# Crystals of space group P4/nmm: selection by bulk modulus

The bulk modulus of 9 crystals of space group P4/nmm is calculated one by one with MACE-MPA-0 (MACE 0.3.16) until one reaches 144.3 GPa within 5.0 GPa. From earlier calculations, mean nearest-neighbour distance is already available for each candidate:

```
candidate	mean nearest-neighbour distance (Å)
LaYH2O2	2.328
In2SbAs	2.840
BaMgGa	3.132
MgSnP	2.573
KCeTiO4	2.096
In2SeS	2.828
VAu	2.635
GdAuSb2	3.036
NbMo	2.777
```

Among crystals of space group P4/nmm, those with a larger mean nearest-neighbour distance have mostly had a lower bulk modulus in earlier results, so the search uses mean nearest-neighbour distance as a guide.

Start with GdAuSb2: 70.7 GPa. To bring the result up, VAu is calculated next, with a smaller mean nearest-neighbour distance of 2.635 Å. It gives 146.6 GPa. Accepted as the crystal looked for. Total: two runs.